### Bulk modulus of LiAlO2 (R-3m) as a function of biaxial strain in the (11-20) plane

The aim is to set the biaxial strain in the (11-20) plane so that LiAlO2 (R-3m) reaches a bulk modulus of 140.09 GPa, to within 1.00 GPa. Calculations with PBEsol in Quantum ESPRESSO are used for this. Only a fixed set of settings is allowed: -0.8, 0, +0.8 and +1.6 %.

Run one, at 0 %, returns 147.60 GPa. The result lies above the target, and one run gives no direction. So we also run at +0.8 %, which gives 139.68 GPa. This is within the tolerance, so the search ends. To hit 140.09 GPa exactly, one would need about +0.759 %, by interpolation between the runs.